The aim here is to find the strain along [010] under uniaxial stress at which Si9Ge (Cm) has a transverse strain of -0.46 %, to within 0.05 %, using PET-MAD-S 1.6 in UPET. The calculations are limited to a fixed set of settings, namely -2, -1, +1 and +2 %.

Our first run is at -1 % and gives 0.21 %. It is well established that a crystal that is stretched in one direction usually shrinks across it. With the current value too high, the sensible next choice is +1 %, and it yields -0.24 %. A linear estimate through the two most recent results points to about +2.0 %. At +2 %, the nearest setting available, we get -0.47 %. This is close enough to the target of -0.46 %, within the tolerance, and the search ends after three runs.